# Biaxial strain in the (0001) plane and the volume per atom of NiCu (P-6m2)

At which biaxial strain in the (0001) plane does the volume per atom of NiCu (P-6m2) reach 10.83 Å³, within 0.03 Å³? Calculations with MEAM in LAMMPS answer this. The available settings are -3, -2, -1 and 0 %. No others can be used.

We start at 0 %. The result is 11.36 Å³. The value so far is too high. It is known that stretching a crystal usually gives it more volume. The next run therefore used -2 % and gave 11.02 Å³.

Drawing a straight line through the last two results gives about -3.1 %. The run at -3 %, the nearest setting, yields 10.85 Å³. The value falls within the tolerance. The search took three runs in all.

The table shows the full set of runs in their original order.

```
strain (%)  volume per atom (Å³)
0                          11.36
-2                         11.02
-3                         10.85
```